I am searching 15 crystals that contain oxygen for a density of 4.09 g/cm³, within 0.10 g/cm³, calculating one candidate at a time with MACE-MPA-0 in MACE 0.3.16. The mean atomic mass is already known for every candidate and is listed below.

| candidate | mean atomic mass (u) |
|---|---|
| SrCaIrO4 (I4mm) | 54.84 |
| Ca2NbBiO6 (I4/m) | 47.80 |
| AlCuO2 (Pna2_1) | 30.63 |
| BaSnTeO2 (P4/mmm) | 83.13 |
| Cr4O5 (Cmcm) | 32.00 |
| Sr4ScNbO8 (C2/m) | 44.02 |
| BaPbSO2 (P4/mmm) | 81.72 |
| Mg2Zn3O5 (R3m) | 32.47 |
| Li2TiCoO4 (C2/m) | 23.08 |
| Ba2TaSbO6 (R-3) | 67.34 |
| NaLiHf4Bi2O12 (Pm) | 67.69 |
| BaSrHfPbO6 (Pmm2) | 70.66 |
| Ba3ZrRu2O9 (P4/mmm) | 56.62 |
| Al2CdSO3 (R-3m) | 35.20 |
| Ca3ZnO4 (P-43m) | 31.20 |

Earlier results for crystals that contain oxygen show that those with a higher mean atomic mass mostly have a higher density. I use this to choose the next candidate.

The first candidate is NaLiHf4Bi2O12, and its density comes out as 8.52 g/cm³. To bring the value down I chose Li2TiCoO4, whose mean atomic mass of 23.08 u is lower. Its result is 4.08 g/cm³. This is within tolerance, so the search ends here after two runs.